Calculations with PBE in VASP 6.6.1 were run for TaO2F (P4_2/mmc) to find the biaxial strain in the (001) plane giving a band gap of 2.086 eV, within 0.010 eV. Only the settings -3, -1.5, 0, +1.5 and +3 % were accessible to the calculations.

A first run was made at 0 %. It gave 2.058 eV. The value was below the target. Since a single run gave no direction, we tried −1.5 % next, which gave 2.124 eV. The target of 2.086 eV lay between the results for −1.5 % and 0 %, but neither came within the tolerance. The closest was 0 %, with 2.058 eV. A straight line between the two results reached the target at about −0.6 %.